Reaching a target maximum zone-centre vibration frequency for TiNi4SiO8 (F-43m) by adjusting the share of Ni replaced by Zn

Our task concerns TiNi4SiO8 (F-43m). We look for the share of Ni replaced by Zn at which its maximum zone-centre vibration frequency is 761.2 cm⁻¹, within 1.0 cm⁻¹. The calculations use PBEsol and run in the unnamed code. Keep in mind that only a few settings are available. They are 0, 25, 50, 75 and 100 %.

First we try 75 %. We obtain 770.9 cm⁻¹. The target is lower than this. With only one run, the direction is unknown. So we also calculate at 100 %, which yields 777.8 cm⁻¹.

A straight line through the two latest points crosses the target at roughly 40 %. So we go to 50 %, the nearest setting. This gives 766.6 cm⁻¹. The last two runs define a straight line. That line hits the target near 26 %. We run at 25 %, the nearest setting, and obtain 761.5 cm⁻¹. The result is close enough to the target of 761.2 cm⁻¹. We can stop the search now.